Matching a required change in volume per atom of KLaHfTiO6 (F-43m) through the pressure

Using PBEsol in VASP, we searched for the pressure at which the change in volume per atom of KLaHfTiO6 (F-43m) came to -4.197 %, within 0.200 %. Calculations could be done only for the settings 3, 6, 9 and 12 GPa, and no values between or beyond these were available.

The first run, at 12 GPa, gave -5.505 %. With the first result too low at the outermost setting, only one direction was left to search. I then ran 6 GPa, and it gave -2.956 %.

A linear estimate from the last two runs put the target at about 8.9 GPa. The closest setting available was 9 GPa, and the run there gave -4.274 %. The result was within the tolerance, and the search ended here after three runs.

The runs were recorded in the table below in the same order as they were made.

```
pressure (GPa)	change in volume (%)
12	-5.505
6	-2.956
9	-4.274
```